Suppose we want the band gap of HgPbSe2 (P-4m2) to be 0.15 eV, give or take 0.01 eV. What share of Se replaced by Te is needed? Calculations with r2SCAN, using the unnamed code, will tell us. You cannot pick any setting you like, though. A run can be carried out at 0, 25, 75 and 100 % only.

A first run at 0 % returns 0.38 eV. Our first run sat at one end of the range of settings, and the value it gave was too high. The only way forward is towards the other end, so we try 25 % next and obtain 0.35 eV. We moved in the right direction, but not by enough. The next run is further on, at 75 %, and gives 0.23 eV. The last step went the right way but not far enough, so we go further, to 100 %. This gives 0.15 eV. The result is close enough to the target value of 0.15 eV, so no further runs are needed.